Which of 14 point defects in crystals that contain aluminium has a maximum gap near the Fermi level of 0.454 eV, to within 0.100 eV? We calculate the maximum gap near the Fermi level one candidate at a time with r2SCAN in GPAW 26.7.0.

The distance to the site's neighbours of each candidate is known from previous calculations and is given in the table.

```
candidate	crystal structure	defect	mean distance to neighbours (Å)
GaAlAs2	P3m1	Zn-doped, cell of 36 atoms	2.45
AlCuTeS	I2_12_12_1	Cd-doped, cell of 32 atoms	2.65
GaAlN2	P3m1	In-doped, cell of 36 atoms	2.10
Al2AsP	P-4m2	12.5% Te	2.69
Al4AsP3	Pm	Se-doped, cell of 32 atoms	2.55
Al2B3N5	Cm	6.67% C	1.55
Al3AsP2	P3m1	Se-doped, cell of 24 atoms	2.53
AlN	zinc blende	Cd-doped, cell of 54 atoms	2.15
AlGa3SbAs3	Pmm2	Si-doped, cell of 32 atoms	2.42
AlGaSbAs	R3m	Pb-doped, cell of 28 atoms	2.85
AlAs	zinc blende	P-doped, cell of 32 atoms	2.40
AlGeP	P3m1	Pb-doped, cell of 24 atoms	2.60
Al2BP3	P3m1	Cd-doped, cell of 24 atoms	2.47
Al3InSb4	P-43m	25% Ge	2.54
```

Among point defects in crystals that contain aluminium, a larger distance to the site's neighbours has in earlier results mostly gone with a smaller maximum gap near the Fermi level, and we use this to pick the next candidate.

Our first choice is Al2B3N5 with 6.67% C, with a result of 2.649 eV. Too high, so we pick a larger distance to the site's neighbours. For Si-doped AlGa3SbAs3, with 2.42 Å, we get 0.628 eV. A linear estimate from the last two results places the target near a distance to the site's neighbours of 2.49 Å. The closest remaining candidate is Cd-doped Al2BP3, with 2.47 Å. It gives 0.863 eV. The rule of thumb fails for Cd-doped Al2BP3, whose result lies further from the target. So the distance to the site's neighbours is only part of the story, and we go on. Since the value is too high, we move to Pb-doped AlGeP, which has a larger distance to the site's neighbours (2.60 Å). The result is 0.462 eV. This is the crystal we were after, which ends the search after four runs.